The question was which of 11 films with (11-20) faces had an electron affinity of 3.95 eV, within 0.10 eV. It was answered by revPBE calculations in SIESTA, one candidate after another. The structures used here had first been relaxed with PBE.

Earlier calculations had already given the band gap for every candidate, as shown in the following table.

| candidate | crystal structure | film | band gap (eV) |
|---|---|---|---|
| B2PN(11-20) | R3m | 5.8 Å | 1.21 |
| CaAl2SiPb(11-20) | P3m1 | 4.3 Å | 0.75 |
| ScAlMgO4(11-20) | R3m | 8.2 Å | 3.83 |
| SiGe3(11-20) | P3m1 | 8.0 Å, H-capped | 1.59 |
| Al2Ga3P5(11-20) | R3m | 3.9 Å | 2.12 |
| Li2WGeO6(11-20) | R-3 | 7.6 Å | 1.92 |
| AlGa2Sb2As(11-20) | P3m1 | 4.3 Å | 1.47 |
| LaLuO3(11-20) | P3m1 | 5.6 Å | 3.09 |
| CsRbI2(11-20) | R-3m | 8.1 Å | 3.55 |
| Ga2SbAs(11-20) | R3m | 6.3 Å | 0.24 |
| Al3GaPN3(11-20) | P3m1 | 8.3 Å | 0.75 |

Earlier results for films with (11-20) faces showed that those with a larger band gap mostly had a smaller electron affinity. This guided the choice of candidates.

First, Li2WGeO6(11-20) was calculated, giving 5.16 eV. Since the value was too high, LaLuO3(11-20) was calculated next, as its band gap of 3.09 eV was larger. The result was 0.56 eV. A linear estimate from the last two results placed the target near a band gap of 2.23 eV. The closest remaining candidate was Al2Ga3P5(11-20), at 2.12 eV, which gave 3.44 eV. The search ended without a match. Based on the results obtained and the rule that guided the search, the wanted crystal was expected to have a band gap between 1.92 eV and 2.12 eV, but none of the untried candidates fell in that range. The closest result was that of Al2Ga3P5(11-20), at 3.44 eV.